The question is which of 9 crystals that contain selenium has an effective electron mass of 0.18 mₑ, within 0.01 mₑ. The effective electron mass is calculated one candidate at a time with PBEsol+U in VASP 6.6.1. The crystal structures were relaxed beforehand with r2SCAN.

Earlier calculations give the band gap for every candidate. The following table lists them.

```
candidate    structure  band gap (eV)
Zn2SeS             R3m           1.77
Cd4Pb2Se3S3       P3m1           1.17
Mg2SeS             R3m           2.64
Zn2Cd4Se3S3       P3m1           0.71
Zn2BeSe2S         P3m1           2.05
Cd2SeS             R3m           0.59
MgZnSeS           P3m1           2.08
Mg2Cd4Se3S3       P3m1           1.00
Mn2Cd4Se3S3       P3m1           0.52
```

Within crystals that contain selenium, the band gaps and effective electron masses from earlier results mostly rise together. A larger band gap thus points to a larger effective electron mass. This guides which candidate is tried next.

First, Mg2Cd4Se3S3 is calculated. The result is 0.13 mₑ.

The target is higher than this result. A candidate with a larger band gap is therefore chosen. Zn2SeS, at 1.77 eV, gives 0.15 mₑ.

The value is below the target. The next candidate needs a larger band gap. MgZnSeS has 2.08 eV and gives 0.18 mₑ.

This matches the target of 0.18 mₑ within the tolerance. It is the crystal that was sought.